At which share of In replaced by Al does the volume per atom of In2CdO4 (spinel) reach 11.652 Å³, within 0.200 Å³? We answer this with MACE-MPA-0 calculations in MACE 0.3.16. Calculations can be done at 0, 25, 50, 75 and 100 % only, which sets the resolution of the answer.

Starting from 50 %, the calculation returns 12.535 Å³. The first value is too high, and one point gives no direction. The run at 75 % returns 11.627 Å³. With this, the target is met and the search is complete.